Among 12 crystals of space group I-4, a crystal with a band gap of 4.80 eV, within 0.20 eV, was sought. Candidates were calculated one after another using PBE0 in VASP. The crystal structures had been relaxed with PBEsol before these calculations.

For each candidate, the mean atomic mass was known beforehand:

```
candidate   mean atomic mass (u)
LaScTaNbO8                    49
LaScAlBiO6                    52
SrCaHfSnO6                    52
GaInCu2Te4                   103
Sc2AlGaN4                     30
In2CdSe4                      94
AlGaCu2Te4                    92
SiGe5N8                       36
AlPS4                         31
LaScNb2O8                     41
Y2AlGaN4                      41
Ga2CdSe4                      81
```

In earlier results for crystals of space group I-4, a smaller band gap was mostly found where the mean atomic mass was higher. This trend guided the search. For the first candidate, Ga2CdSe4, the calculated band gap was 3.08 eV. Since the last result fell short of the target, LaScAlBiO6 was tried next, as its mean atomic mass of 52 u was lower. It gave 4.18 eV. A straight line through the last two results put the target at a mean atomic mass of about 36 u. Of the remaining candidates, SiGe5N8 came nearest, with 36 u, and it gave 4.39 eV. To bring the value up toward the target, Sc2AlGaN4 was taken next for its lower mean atomic mass of 30 u. The result was 4.73 eV. Its result lay close enough to the target of 4.80 eV, so this was the crystal that was looked for.